**Finding the pressure that gives Cs2PbCl6 (Fm-3m) a chosen lattice parameter a**

The aim here is to find the pressure at which the lattice parameter a of Cs2PbCl6 (Fm-3m) reaches 10.149 Å, to within 0.050 Å. This was done with calculations using PET-OMat-S in UPET. Because the available runs cover just 0, 1.5, 3 and 6 GPa, the question can only be answered to the resolution of these settings.

The search began with a run at 6 GPa, giving 9.845 Å.

It is known that pressure usually shortens the lattice parameters. As the result up to this point was too low, this pointed towards 3 GPa, which gave 10.155 Å.

This is within the tolerance, so the search ended here.